The target is a density of 7.413 g/cm³ for ZrHf3Te4Se3S (Cm), with an accepted deviation of 0.005 g/cm³. The required strain along [010] under uniaxial stress is found from a series of PBE+D3(BJ) calculations in VASP. The available settings are limited to -0.8, 0, +0.8 and +1.6 %, and no runs are possible at other values.

The search is started at 0 %, where 7.379 g/cm³ is found.

The next setting is −0.8 %, since the value so far is too low and stretching a crystal usually lowers its density. The run with −0.8 % returns 7.415 g/cm³.

The target is thereby met within the tolerance, so no further runs are made.